For Al2AsP (R3m), the strain along [0001] under uniaxial stress was sought at which the mean nearest-neighbour distance equalled 2.388 Å to within 0.001 Å. All runs used PBEsol in Quantum ESPRESSO 7.5. The calculations could be set up at -0.5, 0, +0.5 and +1 % and at no other settings.

The first run, at +1 %, gave 2.398 Å.

It was known that stretching a crystal usually moves its atoms apart. As the current value was too high, the search moved to +0.5 %, which gave 2.395 Å.

By linear estimate from the two latest runs, the target lay near -0.67 %. The next run used -0.5 % and gave 2.388 Å.

This was within the tolerance, and the search ended after three runs.